This entry records a search for the pressure at which LiF (rock salt) has a shear modulus of 74.8 GPa, to within 2.0 GPa. All runs use PET-OMAD-S in UPET. It should be recorded that runs were possible at 0, 5, 10, 15 and 20 GPa and at no other settings.

The initial run at 20 GPa returned 93.9 GPa.

Because the first run was made at the extreme setting and its result was too high, the search can proceed in one direction only. The run at 10 GPa followed and gave 75.0 GPa. This result falls within the accepted tolerance around the target of 74.8 GPa. No further setting was tested.